The question is which biaxial strain in the (110) plane gives TaMoN (P4/nmm) a volume per atom of 12.162 Å³, allowing 0.020 Å³. It is settled by PBEsol calculations in VASP. Runs exist for -2.25, -1.5, -0.75 and 0 % only.

The search begins at -0.75 %, with a result of 12.031 Å³. Given that stretching a crystal usually gives it more volume, and that the present result is too low, the search continues with 0 %. The value there is 12.165 Å³.

That result meets the target of 12.162 Å³ within the tolerance, so no further runs are needed. By interpolation, the setting for exactly 12.162 Å³ is about -0.017 %.